**Finding the share of S replaced by Se that gives ZnS (zinc blende) a chosen density**

Using GPAW with RPBE, runs at several values of the share of S replaced by Se are made until the density of ZnS (zinc blende) is within 0.040 g/cm³ of 4.772 g/cm³. Runs are available only at the following settings: 0, 25, 50, 75 and 100 %.

Starting at 100 %, the calculation gives 4.910 g/cm³. Since the first value, taken at one end of the available settings, was too high, the remaining candidates all lie on a single side. Next comes 75 %, and it gives 4.687 g/cm³. Here the search runs out of settings. The result for 75 % and the result for 100 % sit on either side of 4.772 g/cm³, but neither is within the tolerance. Of the two, 75 % comes closest with 4.687 g/cm³. Joining the two results with a straight line reaches 4.772 g/cm³ near 85 %.